We look for the strain along [110] under uniaxial stress that brings the volume per atom of BiClO (P4/nmm) to 18.73 Å³, allowing a deviation of 0.01 Å³. The runs are PBE+D3(BJ) calculations carried out in VASP 6.6.1. Calculations are available only at 0, +1.5, +3 and +4.5 %, so the answer has to be chosen from among these settings.

A first calculation at 0 % yields 18.65 Å³.

The result up to now is too low. It is known that stretching a crystal usually gives it more volume, so the setting should be changed in that sense, and we therefore try +3 %, obtaining 18.81 Å³.

On a straight line through the last two points, the target lies at about +1.5 %. The closest setting we can use is +1.5 %, and there the result is 18.73 Å³.

With this result inside the tolerance, the search is finished.